## Which value of the biaxial strain in the (001) plane brings KNa3Ga6 (I4mm) to the wanted in-plane stress

The question was what biaxial strain in the (001) plane brings the in-plane stress of KNa3Ga6 (I4mm) to 2.16 GPa, give or take 0.30 GPa. I searched for the answer with PET-MAD-S 1.6 in UPET. I can't choose the setting freely. The runs can be done at -3, -1.5, +1.5 and +3 % and at no other values.

I started at +1.5 % and got 1.19 GPa. The last result was too low, and since more stretching needs more tensile stress, +3 % was the sensible next setting. That run gave 2.20 GPa. Close enough to the target, so I stopped here. Interpolating between the runs, exactly 2.16 GPa would be reached at about +2.94 %.